Among 10 crystals of space group R3m, I wanted one with a minimum optical phonon frequency of 52.87 cm⁻¹, to within 3.00 cm⁻¹. The minimum optical phonon frequency was calculated with MACE-MPA-0 in MACE for one candidate at a time.

The table below gives the bulk modulus of each candidate, taken from earlier calculations.

| candidate | bulk modulus (GPa) |
|---|---|
| LaYCO | 130.03 |
| SiGe9 | 74.80 |
| AlB4PN4 | 242.28 |
| MgSnSeC | 53.82 |
| In4SiPb | 31.44 |
| Al3Ga5As4P4 | 79.70 |
| In5P4N | 71.30 |
| Zn5Te2SeS2 | 48.57 |
| HfTi4Cr2N7 | 229.72 |
| NiAg2Ru | 131.95 |

For crystals of space group R3m, earlier results point to a pattern: a higher bulk modulus usually comes with a higher minimum optical phonon frequency. That is what I went by here. I began with SiGe9 and got 49.03 cm⁻¹. Below the target, so I went to a higher bulk modulus. Al3Ga5As4P4 (79.70 GPa) gives 34.07 cm⁻¹. The result for Al3Ga5As4P4 moved away from the target, against the rule of thumb, so bulk modulus is not all that counts. I continued the search. Since the result is below the target, I picked NiAg2Ru, with a higher bulk modulus of 131.95 GPa. Its result is 53.27 cm⁻¹. That is close enough to 52.87 cm⁻¹, so the search ends with this crystal.